At which biaxial strain in the (001) plane does the minimum direct gap of MgF2 (rutile) reach 9.570 eV, within 0.010 eV? I answer this with HSE06@PBE calculations in GPAW. Structures had been relaxed with PBEsol prior to these runs. Available settings: -3.6, -2.4, -1.2 and 0 %. Calculations at other settings are not possible.

Starting at 0 %, I get 9.342 eV.
My first run used the setting at one end of the range, and its result came out too low. That leaves only settings on one side, so I ran −1.2 % next, which gives 9.421 eV.
A straight line through the last two runs reaches the target at about −3.5 %. The nearest available setting is −3.6 %, which gives 9.577 eV.
It matches the target of 9.570 eV within the tolerance. Search complete.

Below are the runs described above, listed from first to last.

| strain (%) | minimum direct gap (eV) |
|---|---|
| 0 | 9.342 |
| −1.2 | 9.421 |
| −3.6 | 9.577 |